Search for a target Fermi velocity among crystals of two elements

I go through 10 crystals of two elements one by one, calculating the Fermi velocity with r2SCAN+D4 in VASP, until one is within 0.200 ×10⁵ m/s of 5.359 ×10⁵ m/s. The structures were relaxed beforehand with r2SCAN+D3(BJ), not with the method used here. For all candidates the mean atomic mass is known beforehand, as listed here:

```
candidate    structure  mean atomic mass (u)
CuSe            P4/nmm                  71.3
CuSe       zinc blende                  71.3
CuO2              R-3m                  31.8
CuTe              Pmmn                  95.6
GaSe         rock salt                  74.3
HgF        zinc blende                 109.8
GaSe         NiAs type                  74.3
CuSe          wurtzite                  71.3
HgF           wurtzite                 109.8
HgF          rock salt                 109.8
```

Earlier results for crystals of two elements show that those with a higher mean atomic mass mostly have a higher Fermi velocity. I use this to choose the next candidate. I begin with CuTe and get 7.629 ×10⁵ m/s. The result is too high. Next is CuSe (zinc blende), with a mean atomic mass of 71.3 u, which is lower. It gives 5.483 ×10⁵ m/s. It matches 5.359 ×10⁵ m/s within the tolerance, so this is the crystal I wanted.